### Choice of biaxial strain in the (100) plane for a target density in RbKMnF4 (I4mm)

We look for the biaxial strain in the (100) plane at which RbKMnF4 (I4mm) has a density of 3.53 g/cm³, within 0.01 g/cm³. The runs use SevenNet-0+D3(BJ) in SevenNet 0.13.0. Only the following settings are available for calculation: -1.5, 0, +1.5 and +3 %.

A first calculation at 0 % returns 3.45 g/cm³. The value so far is too low. Since stretching a crystal usually lowers its density, the next run uses -1.5 %. It gives 3.53 g/cm³. The deviation from the target 3.53 g/cm³ is within the tolerance. The search ends here.